Among 12 crystals of space group Cmc2_1 that contain oxygen, one with a density of 6.07 g/cm³ within 0.20 g/cm³ is sought. Each candidate is calculated separately using SevenNet-l3i5+D3(BJ) in SevenNet.

The mean atomic mass of each candidate is already known and is listed below.

| candidate | mean atomic mass (u) |
|---|---|
| Sc2TiGeO7 | 29.3 |
| H2O | 6.0 |
| Sc2HfGeO7 | 41.2 |
| Ti2N2O | 27.9 |
| AlGaO3 | 28.9 |
| TaBiO4 | 75.7 |
| MgZn2O3 | 33.8 |
| GaInO3 | 46.5 |
| La2Ti2O7 | 44.1 |
| Sc2ZrGeO7 | 33.3 |
| Si2N2O | 20.0 |
| LaTaO4 | 64.0 |

For crystals of space group Cmc2_1 that contain oxygen, earlier results indicate that the density is mostly higher when the mean atomic mass is higher. This rule guided the next choice.

LaTaO4 is calculated first. Its density is 7.75 g/cm³. The result is too high, so a crystal with a lower mean atomic mass is chosen next: GaInO3, with 46.5 u. It gives 6.03 g/cm³. With this result the search is complete: this crystal is the one required.